Among 12 crystals of space group P-43m, we look for one with a Debye temperature of 303 K, within 20 K. The Debye temperature is calculated with PBE using VASP 6.6.1, for one candidate after another.

Each candidate's volume per atom has been calculated before, and the values are summarised below.

```
candidate  volume per atom (Å³)
Ga4SbAs3                   25.3
LiZnN                      10.4
Zn3CdS4                    21.6
Ga4SbP3                    22.9
Al4SbP3                    23.0
Si5Ge3                     21.5
Si3SnC4                    11.8
In4SbP3                    28.8
Al3InP4                    22.1
B4PN3                       7.4
Hf3SiO8                    10.5
Zn4S3O                     18.0
```

The choice is guided by earlier results for crystals of space group P-43m. In these, a larger volume per atom mostly comes with a lower Debye temperature.

The first candidate is Ga4SbP3, with a Debye temperature of 361 K. Too high. Al4SbP3, with a larger volume per atom of 23.0 Å³, comes next. It yields 436 K. Here the result for Al4SbP3 went the wrong way, against what the rule of thumb suggests. The volume per atom is therefore not all that counts. We continue with the search. With the value above the target, we turned to Ga4SbAs3, whose volume per atom is larger at 25.3 Å³, giving 294 K. This matches the target within the tolerance, so this crystal is the one we were looking for.